### Setting the minimum direct gap of BaSrTi2O6 (Amm2) through the choice of strain along [001] under uniaxial stress

At which strain along [001] under uniaxial stress does the minimum direct gap of BaSrTi2O6 (Amm2) come to 1.75 eV, within 0.03 eV? This is determined with PBEsol in VASP. The accessible settings are limited to -4.5, -3, -1.5 and 0 %.

The calculation at 0 % comes first and gives 2.27 eV. The value from the first run, made at an extreme setting, exceeds the target. The search therefore moves to the settings on one side, starting with -3 %, which gives 1.90 eV. A straight line through the last two runs reaches the target at about -4.2 %. The nearest available setting, -4.5 %, gives 1.74 eV. This is within tolerance of the target, and the search ends.